For AgO (P4_2/mmc), the share of O replaced by N was sought at which the calculated lattice parameter a equals 3.220 Å within 0.002 Å. All runs used PBEsol in VASP. Only the settings 0, 6.25, 12.5 and 25 % were accessible in the calculations.

A value of 3.213 Å is obtained in the first run, at 12.5 %. This is below the target, and since a single run does not show which direction to take, a second run follows at 0 %, giving 3.227 Å.

Joining the last two runs by a straight line gives an estimate of about 6.2 %, and the closest setting that can be used, 6.25 %, gives 3.219 Å. This lies within the tolerance, so the search ends here.